**Matching a required density among crystals of space group F-43m that contain tin**

Goal: a density of 8.13 g/cm³, within 0.20 g/cm³, among 10 crystals of space group F-43m that contain tin. Candidates are run singly with PBEsol in VASP.

Each candidate's mean atomic mass is known in advance:

| candidate | mean atomic mass (u) |
|---|---|
| MgAgAuSn | 111.96 |
| Si5SnN8 | 26.51 |
| MgCuPdSn | 78.25 |
| AgPd2Sn | 109.86 |
| NiCuPdSn | 86.84 |
| Ga4CdSnO8 | 45.57 |
| CdAg2Sn | 111.72 |
| CoCuAgSn | 87.26 |
| HfSn5N8 | 63.15 |
| Na2AgSn | 68.14 |

Earlier results for crystals of space group F-43m that contain tin show that those with a higher mean atomic mass mostly have a higher density. This guides the choice of the next candidate.

The search starts with Na2AgSn: density is 5.21 g/cm³.

The result is below target. Next is CdAg2Sn, with a higher mean atomic mass of 111.72 u, giving 9.34 g/cm³.

The value is too high. CoCuAgSn, whose mean atomic mass is lower at 87.26 u, gives 9.87 g/cm³.

CoCuAgSn shifted the value the wrong way. Mean atomic mass does not account for everything here. MgCuPdSn follows, chosen for its lower mean atomic mass of 78.25 u. Result: 8.06 g/cm³.

That meets the target within the tolerance. This crystal is the one sought, and the search ends here.